Goal: among 9 films that contain molybdenum, find one with a surface energy of 2.398 J/m² within 0.050 J/m². The surface energy is computed with LDA in VASP 6.6.1 for one candidate after another.

The table below lists the mean nearest-neighbour distance of each candidate from earlier calculations.

```
candidate         crystal structure    film  mean nearest-neighbour distance (Å)
W2Mo(10-10)                   P-3m1  11.5 Å                                 2.61
TiTaNbMo3(010)                 Cmm2   9.1 Å                                 2.68
WMo2Si6(001)                   C222  19.6 Å                                 2.51
Li3AlMo2O6(100)                C2/m  13.5 Å                                 1.93
MoSiGe(110)                    I4mm   9.1 Å                                 2.54
NbWMo(010)                     Fmm2   9.0 Å                                 2.69
PtMo(001)                      Pmma   9.8 Å                                 2.68
TiZnMoO6(010)                    Cm   3.7 Å                                 1.79
RbFeMo2O8(10-10)              P-3m1   9.7 Å                                 1.80
```

For films that contain molybdenum, earlier results link a larger mean nearest-neighbour distance to a higher surface energy in most cases. That guided which candidate I took.

1. First run: W2Mo(10-10), giving 3.763 J/m².
2. That is too high, so the next candidate should have a smaller mean nearest-neighbour distance. I chose Li3AlMo2O6(100), whose mean nearest-neighbour distance is 1.93 Å. It gives 2.655 J/m².
3. The value lies above the target, which points to a smaller mean nearest-neighbour distance. The next candidate is RbFeMo2O8(10-10), with 1.80 Å, and it yields 1.806 J/m².

I am closing this search without a match after three runs. To reach 2.398 J/m², the results and the search rule put the required mean nearest-neighbour distance between 1.80 Å and 1.93 Å, and I have no untried candidate in that interval. The nearest result came from Li3AlMo2O6(100), with 2.655 J/m².